The task is to find the biaxial strain in the (110) plane at which AlP (zinc blende) has a mean nearest-neighbour distance of 2.360 Å, within 0.002 Å. The calculations use LDA in CP2K 2026.2. Runs are possible only at -1.6, -0.8, 0, +0.8 and +1.6 %.

The search begins at 0 %, which gives 2.351 Å. So far the value is too low. It is known that stretching a crystal usually moves its atoms apart. This points to +0.8 % as the next setting. The result is 2.355 Å. By a straight line through the last two results, the target lies at about +1.80 %. The nearest setting available is +1.6 %. There the result is 2.360 Å. This is within the tolerance. The search ends.